### Which of the crystals of space group P4/mmm that contain oxygen has the wanted effective hole mass

We look for a crystal among 9 crystals of space group P4/mmm that contain oxygen whose effective hole mass is 0.63 mₑ, to within 0.05 mₑ. Candidates are calculated one by one with LDA in SIESTA. The band gap of each candidate is known from earlier calculations and is listed below.

| candidate | band gap (eV) |
|---|---|
| ZrSnPb2O6 | 2.28 |
| CaHfAl2O6 | 2.15 |
| TiSnPb2O6 | 1.80 |
| HfTiPb2O6 | 1.60 |
| TaAlPb2O6 | 1.27 |
| ZrPbSeO2 | 0.97 |
| Sr2LiAuO4 | 1.17 |
| InSb2BrO4 | 0.67 |
| BaHfAl2O6 | 2.02 |

In earlier results for crystals of space group P4/mmm that contain oxygen, the effective hole mass was mostly larger when the band gap was larger. The next candidate is chosen with this in mind.

For the first candidate, CaHfAl2O6, the effective hole mass comes out as 0.77 mₑ.

The value is too high, which points to a smaller band gap. The next choice, BaHfAl2O6 at 2.02 eV, yields 2.07 mₑ.

The result for BaHfAl2O6 moved away from the target, against the rule of thumb, so the band gap is not all that counts. The search continues. Since the result exceeds the target, the next choice is InSb2BrO4, whose band gap of 0.67 eV is smaller. It yields 0.66 mₑ.

So this is the crystal that was looked for, and no further candidates need to be checked.